Finding the biaxial strain in the (001) plane at which NbCrN (P4/nmm) attains a chosen volume per atom

The aim here is to find at which biaxial strain in the (001) plane the volume per atom of NbCrN (P4/nmm) comes to 11.12 Å³, within 0.01 Å³. I answer this with PBE calculations in SIESTA 5.4.2. Calculations can be carried out only at the following settings: -1.5, -1, -0.5 and 0 %.

The first run, at 0 %, gave 11.28 Å³. It is known that stretching a crystal usually gives it more volume. As my value so far was too high, I moved to −0.5 %, where the calculation gave 11.20 Å³. A straight line through the last two runs reaches the target at about −1.00 %. The nearest available setting is −1 %, which gave 11.12 Å³. This lies within the tolerance around the target of 11.12 Å³, so I ended the search after three runs.